## The strain along the line at right angles to a shortest lattice vector under uniaxial stress at which WMoTe4 (single layer) reaches a desired mean nearest-neighbour distance

We look for the strain along the line at right angles to a shortest lattice vector under uniaxial stress that brings the mean nearest-neighbour distance of WMoTe4 (single layer) to 2.7042 Å, within 0.0005 Å, using PBEsol calculations in VASP. Only the settings -1.5, -0.75, 0, +0.75 and +1.5 % are available for calculation.

A first calculation at -1.5 % yields 2.6992 Å.

So far the result is too low, and physics points the way: stretching a crystal usually moves its atoms apart. The search therefore tries 0 % and obtains 2.7078 Å.

Fitting a straight line to the last two runs, we expect the target at about -0.63 %. The run at -0.75 %, the nearest setting, returns 2.7041 Å.

This one is within the tolerance, and the search finishes.